**Crystals that contain aluminium screened for a given formation energy**

It is to be determined which of 9 crystals that contain aluminium reaches a formation energy of -0.8247 eV/atom, with a tolerance of 0.1000 eV/atom. The calculations are run one candidate at a time in the unnamed code, with PBEsol. The volume per atom of each candidate, known from earlier calculations, is listed in the table below.

```
candidate          volume per atom (Å³)
Al3RhRu2 (P4/mmm)                 13.15
Al6SbAsP4 (C222)                  22.12
AlP (P6_3/mmc)                    19.40
LuAlO3 (R-3c)                      9.85
AlGaInSb3 (Cm)                    30.63
TiAl4Co (Amm2)                    14.19
ZrAl2PbO6 (R32)                   10.42
Al4CuMo (I4/mmm)                  17.34
Al2AsP (P-3m1)                    16.91
```

Previous calculations on crystals that contain aluminium mostly show a higher formation energy for those with a larger volume per atom. The search was guided accordingly.

The search is started with AlP. Its formation energy is found to be -0.3230 eV/atom.

With the result above the target, Al2AsP is calculated next, as its volume per atom of 16.91 Å³ is smaller. This yields -0.3301 eV/atom.

Too high a value is found, so the search moves to a smaller volume per atom. For TiAl4Co, with 14.19 Å³, -0.3528 eV/atom is obtained.

Since the value is too high, a smaller volume per atom is looked for. Al3RhRu2 (13.15 Å³) is chosen and gives -0.8052 eV/atom.

The target of -0.8247 eV/atom is met within the tolerance, so this crystal is the one that was looked for.